# The minimum direct gap across sheets that contain bromine and the search for a desired value

The question is which of 8 sheets that contain bromine has a minimum direct gap of 3.635 eV, to within 0.080 eV. The minimum direct gap is calculated for one candidate at a time with the unnamed code at the r2SCAN+D3(BJ) level.

The table below lists the mean nearest-neighbour distance of each candidate, taken from calculations carried out previously.

```
candidate           form  mean nearest-neighbour distance (Å)
BiBrO           2 layers                               2.6069
Nb2SeS3Br4      3 layers                               2.4263
NbBr2O      single layer                               2.2235
Ti4BrN4Cl3      2 layers                               2.1557
AuBr            5 layers                               2.4734
IrBr3           2 layers                               2.4925
TiPBr           2 layers                               2.4928
CdBr2           3 layers                               2.7845
```

Among sheets that contain bromine, a larger mean nearest-neighbour distance has generally gone together with a larger minimum direct gap in earlier results. The search makes use of this.

1. The first candidate is Nb2SeS3Br4, whose minimum direct gap comes out at 1.515 eV.
2. The value lies below the target, and BiBrO, whose mean nearest-neighbour distance of 2.6069 Å is larger, is tried next. The result is 3.047 eV.
3. As the result falls short of the target, the next candidate should have a larger mean nearest-neighbour distance. CdBr2, with 2.7845 Å, yields 3.654 eV.

This is the crystal that was looked for, and no further candidates need be examined.